**A target formation energy among crystals of three elements**

Which crystal, of 15 crystals of three elements, reaches a formation energy of -2.564 eV/atom, within 0.100 eV/atom? Candidates are calculated singly with PBEsol in Quantum ESPRESSO 7.5.

From earlier calculations, the mean nearest-neighbour distance is known for every candidate:

\begin{tabular}{lrr}
\hline
candidate & structure & mean nearest-neighbour distance (Å) \\
\hline
TiAl3Ru4 & Im-3m & 2.5918 \\
Ta5Al2C3 & R-3m & 2.3068 \\
TaAsSe4 & Cmmm & 2.5571 \\
Al2CuAu & P2/m & 2.6057 \\
NbWSi & P-62m & 2.5525 \\
CoNiPt2 & R3m & 2.5142 \\
ScGaO3 & R3c & 1.9601 \\
Li2Si2O5 & I4\_1/a & 1.6771 \\
BeHgS2 & P3m1 & 2.1917 \\
Fe3Co2O5 & R-3m & 2.1038 \\
Ga4PN3 & P3m1 & 1.9951 \\
LiCdCu2 & P6\_3/mmc & 2.4953 \\
Mn3Fe4Co & C2/m & 2.4058 \\
ZnCd2Pd & Pmm2 & 2.7687 \\
AlIn2As3 & P3m1 & 2.5408 \\
\hline
\end{tabular}

In earlier results for crystals of three elements, mean nearest-neighbour distance and formation energy mostly rise together. A candidate with a larger mean nearest-neighbour distance is therefore expected to have a higher formation energy.

1. Starting with AlIn2As3 gives -0.255 eV/atom.
2. Too high. Next comes Li2Si2O5, with a smaller mean nearest-neighbour distance of 1.6771 Å. Result: -2.608 eV/atom.

The result lies within the tolerance, so this is the crystal being sought.